The strain normal to the plane of Si6Ge5C (P3m1) is calculated at several values of biaxial strain in the (0001) plane with PET-MAD-S 1.6 in UPET, until it reaches −0.930 % to within 0.100 %. Calculations are available only at -3, -1.5, +1.5 and +3 %.

The first run, at +1.5 %, gives −0.632 %.

At this stage the result is too high. It is known that a crystal that is stretched in a plane usually gets thinner across it, so the search moved to +3 %, which gave −1.266 %.

No available setting reaches −0.930 % within the tolerance. The adjacent settings +1.5 % and +3 % give results on either side of it. Setting +1.5 % is the closer, with −0.632 %, and a linear estimate between the two gives about +2.2 %.